# A wanted net spin moment per atom among crystals of space group R-3m

The search covers 10 crystals of space group R-3m and looks for a net spin moment per atom of 0.228 μB ± 0.010 μB. Each candidate gets its own PBEsol+SOC calculation in VASP 6.6.1. The crystal structures come from an earlier relaxation with r2SCAN.

Earlier calculations give the density of states near the Fermi level of each candidate:

| candidate | DOS within 0.2 eV of the Fermi level (states/eV per atom) |
|---|---|
| NiCuO2 | 0.55 |
| CoNiS2 | 0.84 |
| BaCoF6 | 0.83 |
| NiAuO2 | 0.56 |
| MnPdO2 | 0.60 |
| CaCoF6 | 0.65 |
| LiNiO2 | 0.55 |
| CoNiSe2 | 0.94 |
| AlFeAu2O4 | 0.62 |
| NiAgO2 | 0.58 |

Among crystals of space group R-3m, earlier results show that a higher density of states near the Fermi level mostly goes with a smaller net spin moment per atom. This guides the choice.

We start with LiNiO2. Its net spin moment per atom comes out as 0.250 μB.

Since the value is too high, we choose NiAuO2, whose density of states near the Fermi level is higher at 0.56 states/eV per atom. Its result is 0.223 μB.

The candidate NiAuO2 meets the target with 0.223 μB, after two runs.